A search was made for the pressure at which the band gap of Ba2LaTaO6 (Pmm2) equals 4.013 eV to within 0.030 eV, using mBJ as implemented in VASP. Before the calculations, the structures were relaxed with PBEsol. Calculations are available only at 0, 2, 4 and 8 GPa, so the search is confined to these settings.

Starting at 8 GPa, the calculation gives 2.959 eV.

With the first run placed at one end of the range of settings and its result too low, the remaining candidates all lay on one side, and the following run, at 2 GPa, gave 3.963 eV.

Since the change was in the right direction but too small, a run at 0 GPa follows, which gives 4.100 eV.

Between 0 GPa and 2 GPa, two adjacent settings among those available, the result passes through the target of 4.013 eV without either one falling within the tolerance. Of these, 2 GPa is closer, at 3.963 eV, and linear interpolation suggests the target would be met at about 1.3 GPa.